Runs with r2SCANh in VASP are used to locate the biaxial strain in the (0001) plane at which the band gap of Sr2BBrN2 (R-3m) equals 3.75 eV, within 0.01 eV. All structures had been relaxed with PBEsol prior to the calculations. Settings that can be run are limited to -3, -2, -1 and 0 %.

Run 1, at 0 %, gives 3.57 eV.

The starting setting was the end of the available range, and its value was too low. The search can move in one direction only. Next: −2 %, giving 3.74 eV. That meets the target 3.75 eV within tolerance. Search stopped after two runs.